Screening crystals of four elements by band gap

Which of 14 crystals of four elements has a band gap of 0.70 eV, within 0.10 eV? We calculate the band gap for one candidate at a time, with WC in ABINIT 10.8.3. We take the structures as relaxed with PBE. Each candidate comes with a known mean atomic mass, listed below.

\begin{tabular}{lrr}
\hline
candidate & structure & mean atomic mass (u) \\
\hline
SrZrAl2O6 & R32 & 32.88 \\
SnPb3Se2S2 & Cmmm & 120.30 \\
Sr2HfTiO6 & P4/mmm & 49.76 \\
Pt2Ru2Si3Ge & Pm & 93.65 \\
Ba2TiMoO6 & P4/mmm & 51.45 \\
Li3PSe2S2 & Fmm2 & 34.23 \\
ZnCdSeS & Pmm2 & 72.21 \\
LiTi2SbO6 & R3 & 32.04 \\
ZrTiSn2O6 & Amm2 & 47.25 \\
Li2TaNbO6 & R3 & 38.37 \\
Sr2HfTiO6 & P4mm & 49.76 \\
ScAlGa2O6 & R3 & 30.74 \\
Ba3ZrTi2O9 & Amm2 & 49.53 \\
NaAgPdH4 & I-4m2 & 34.47 \\
\hline
\end{tabular}

Earlier results for crystals of four elements show that those with a higher mean atomic mass mostly have a smaller band gap. We use this to guide the choice. SnPb3Se2S2 goes first. It gives 0.00 eV. The value falls short. We choose Pt2Ru2Si3Ge, whose mean atomic mass of 93.65 u is lower. The calculation yields 0.00 eV. We need a higher value, so we move to a lower mean atomic mass. ZnCdSeS has 72.21 u and gives 0.72 eV. This crystal fits the target of 0.70 eV. We end the search here.